# Choice of a crystal with a prescribed band gap from crystals of space group R3m

This section looks among 10 crystals of space group R3m for one whose band gap lies within 0.1 eV of 1.7 eV. Each candidate was calculated in turn with PBE in CP2K.

Earlier calculations give the formation energy for every candidate, as shown below.

| candidate | formation energy (eV/atom) |
|---|---|
| Tl4CdAs4Se | -0.0200 |
| YZnGaO4 | -2.3306 |
| Si3C2 | 0.4814 |
| LiSnTeSe | -0.6024 |
| In5BiSb4 | -0.0819 |
| Mg2Zn5CdS8 | -0.9394 |
| Ta2V2SiC3 | -0.5343 |
| Al4InSb5 | -0.1718 |
| SnPbTeS | -0.3923 |
| Si3SnO8 | -2.1425 |

For crystals of space group R3m, earlier results indicate that the band gap is mostly smaller where the formation energy is higher. I chose the candidates accordingly.

I began with LiSnTeSe, which gave 0.0 eV. With the result too low, a lower formation energy was called for, and Si3SnO8 (-2.1425 eV/atom) came next, giving 3.1 eV. The value was too high. Mg2Zn5CdS8 has a higher formation energy (-0.9394 eV/atom) and gave 1.7 eV. This crystal is the one that was sought, and the search ended after three runs.